Among 14 crystals of space group Pnma, a crystal with a band gap on the k-point mesh of 1.9 eV, within 0.1 eV, is sought. Calculations with PBE+U in VASP are carried out for one candidate after another. Zero stands for any gap under 0.1 eV. The following table lists the candidates together with their volume per atom, taken from earlier calculations.

```
candidate  volume per atom (Å³)
EuHfS3                     23.1
Fe2SiO4                    11.4
Eu2BN2F                    17.5
NaVPbO4                    16.1
YCrO3                      11.4
CsRbCoF4                   21.8
GdCu5Sn                    15.9
VCdAgO4                    14.1
EuDyCuS3                   21.9
NiSeO3                     11.4
GdAlRh                     19.7
EuHo2O4                    14.7
LiFeSiO4                   10.2
EuPdPb                     26.1
```

Earlier results for crystals of space group Pnma show that those with a larger volume per atom mostly have a smaller band gap on the k-point mesh. This was used to guide the choice of candidates.

1. The calculation for the first candidate, NiSeO3, yields 3.5 eV.
2. A crystal with a larger volume per atom is required, as the last value is too high. Eu2BN2F, whose volume per atom is 17.5 Å³, yields 1.0 eV.
3. A straight line through the last two results puts the target at a volume per atom of about 15.3 Å³. Of the remaining candidates, GdCu5Sn comes closest (15.9 Å³), and it gives 0.0 eV.
4. The result for GdCu5Sn has moved away from the target, against the rule of thumb, so the volume per atom is not all that counts. The search is continued. Since the value is too low, a candidate with a smaller volume per atom is chosen. VCdAgO4 (14.1 Å³) gives 1.9 eV.

The target 1.9 eV is thereby met, so this crystal was taken as the one looked for.